At which biaxial strain in its plane does In6Se5S (single layer) attain a minimum direct gap of 3.37 eV, within 0.04 eV? The question was addressed by a series of GLLB-SC calculations in GPAW. All structures were relaxed beforehand with PBEsol, and these geometries were kept for the present calculations. Calculations are available only at -1.2, 0, +1.2 and +2.4 %.

The search was started at 0 %, where a value of 3.05 eV was obtained. The value falls short of the target, and with a single point the direction of change is unknown. A second calculation at +2.4 % gave 2.46 eV. A straight line through the last two runs reaches the target at about −1.3 %. The nearest available setting, −1.2 %, gave 3.35 eV. The target of 3.37 eV is thereby met within the tolerance, and the search was stopped.